**Adjusting pressure to reach a set lattice parameter a for Al3Ni2 (P-3m1)**

Objective: a lattice parameter a of 3.985 Å ± 0.003 Å for Al3Ni2 (P-3m1), reached by adjusting the pressure. Method: r2SCAN, run in the unnamed code. The search is confined to 0, 2, 4 and 6 GPa, since runs are possible at these settings only.

A first run at 0 GPa gives a value of 4.002 Å. Status: the value is too high. It is known that pressure usually shortens the lattice parameters. Setting 2 GPa lies on the side this indicates, and its result is 3.984 Å. That meets the target of 3.985 Å within the set tolerance, so no further runs are needed.